We search 12 indium vacancies in crystals that contain phosphorus for a defect formation energy of 2.46 eV, allowing 0.06 eV. The defect formation energy of each candidate is computed separately with PET-OMat-S in UPET.

Earlier calculations give the outward shift of the neighbours of each candidate:

```
candidate,crystal structure,defect,mean outward shift of neighbours (Å)
AlIn3As3P,P3m1,"In vacancy (site 1 of 3), cell of 31 atoms",-0.2
AlIn3AsP3,Pm,"In vacancy (site 1 of 3), cell of 31 atoms",-0.2
AlGa2In3P6,Pm,"In vacancy (site 3 of 3), cell of 23 atoms",-0.2
GaInP2,P3m1,"In vacancy, cell of 35 atoms",-0.3
GaInAsP,R3m,"In vacancy, cell of 27 atoms",-0.4
InP,zinc blende,"In vacancy, cell of 31 atoms",-0.2
In3SbAsP,Cm,"In vacancy (next to 2 As, 1 P and 1 Sb), cell of 35 atoms",-0.4
Al4In2PN5,P3m1,"In vacancy (4-fold site), cell of 35 atoms",0.2
AlIn2PN2,Cm,"In vacancy (site 3 of 4), cell of 35 atoms",-0.2
In4AsP3,R3m,"In vacancy (site 3 of 4), +1% biaxial strain in the (0001) plane, cell of 31 atoms",-0.2
GaIn2SbP2,P3m1,"In vacancy (next to 1 P and 3 Sb), cell of 23 atoms",-0.5
Ga2In2AsP3,R3m,"In vacancy (next to 4 P), cell of 31 atoms",-0.2
```

The choice is guided by earlier results for indium vacancies in crystals that contain phosphorus: where the outward shift of the neighbours is larger, the defect formation energy is mostly higher as well.

The first result, for the In vacancy in AlIn2PN2, is 3.74 eV. This is too high, so the next candidate has a smaller outward shift of the neighbours: the In vacancy in GaInAsP, with −0.4 Å. It gives 2.42 eV. The target is met by the In vacancy in GaInAsP, at 2.42 eV.